### Determination of the pressure yielding a specified heat capacity at 300 K for LaNbO4 (C2/c)

The question is at which pressure the heat capacity at 300 K of LaNbO4 (C2/c) comes to 18.96 J/(K·mol of atoms), within 0.04 J/(K·mol of atoms). It was answered by calculations with PBEsol using VASP 6.6.1. Calculations can be performed only at the following settings: 0, 4, 8 and 12 GPa.

A first run was made at 4 GPa and gave 19.48 J/(K·mol of atoms). The result exceeds the target. Since one run cannot indicate the direction, a further run was made at 8 GPa, which yielded 19.21 J/(K·mol of atoms). A straight line through the last two runs reaches the target at about 11.7 GPa. The nearest available setting, 12 GPa, gave 18.98 J/(K·mol of atoms). The search was concluded at 12 GPa, where 18.98 J/(K·mol of atoms) meets the target, after three runs.